## Determination of the biaxial strain in the (001) plane at which Na2ZnSiO4 (Pc) attains a specified in-plane stress

The question considered is which biaxial strain in the (001) plane brings the in-plane stress of Na2ZnSiO4 (Pc) to 2.021 GPa, with a tolerance of 0.200 GPa. It is answered by MACE-MPA-0 calculations in MACE. Calculations are available only at the following settings: -2.4, -1.2, +1.2 and +2.4 %.

A first calculation at -1.2 % gives -0.941 GPa.

As more stretching needs more tensile stress, and the value obtained so far was too low, the search continued with +1.2 %. The result was 1.024 GPa.

A linear estimate from the last two results places the target near +2.4 %. The closest setting, +2.4 %, gives 2.092 GPa.

This meets the target: at +2.4 %, the value is 2.092 GPa.